# Candidates among crystals that contain silicon with a prescribed maximum zone-centre phonon frequency without LO shift

A crystal with a maximum zone-centre phonon frequency without LO shift of 484.59 cm⁻¹, to within 10.00 cm⁻¹, is to be found among 11 crystals that contain silicon. Each candidate is calculated in turn with PET-OMat-S in UPET. Earlier calculations provide the mean nearest-neighbour distance of every candidate. The values are shown below.

```
candidate           mean nearest-neighbour distance (Å)
Cr4GaSiC2 (P-6m2)                                 2.119
Co4RuSi10 (R-3m)                                  2.319
Si3Ge2 (R-3m)                                     2.404
Si2Ge3SnN8 (Pm)                                   1.810
Ti3PtSi4 (Pm)                                     2.472
NiRuSiGe (P2_1/m)                                 2.382
Hf2Ti3W3Si8 (Pmm2)                                2.603
Si2GePb5 (Cm)                                     2.764
Hf2PtWSi4 (Pm)                                    2.519
NiPd2PtSi2 (P-4m2)                                2.433
W2MoSi4Ge2 (Fmm2)                                 2.618
```

Earlier results for crystals that contain silicon show that those with a larger mean nearest-neighbour distance mostly have a lower maximum zone-centre phonon frequency without LO shift. This was used to guide the choice of candidates.

The first candidate is Si2GePb5, and its maximum zone-centre phonon frequency without LO shift comes out as 265.67 cm⁻¹. With the result too low, Ti3PtSi4 is taken next, as its mean nearest-neighbour distance of 2.472 Å is smaller. It gives 438.56 cm⁻¹. A straight line through the last two results puts the target at a mean nearest-neighbour distance of about 2.394 Å. Of the remaining candidates, Si3Ge2 comes closest with 2.404 Å, and it gives 478.98 cm⁻¹. The target 484.59 cm⁻¹ is thereby met, so this crystal was taken as the one looked for.